Finding the biaxial strain in the (001) plane that gives GaAlN2 (P4/mmm) the wanted volume per atom

Let's find which biaxial strain in the (001) plane brings the volume per atom of GaAlN2 (P4/mmm) to 8.769 Å³, within 0.020 Å³. The calculations use PBEsol in VASP 6.6.1. Runs exist for -2.4, -1.2, 0, +1.2 and +2.4 %. Those are the only settings we can pick from.

So first we try 0 %. That gives 8.875 Å³. The value so far is too high. We know that stretching a crystal usually gives it more volume, so the next setting should lie on the side that corrects this. That points to -1.2 %, which gives 8.758 Å³. This result is within the tolerance, which ends the search.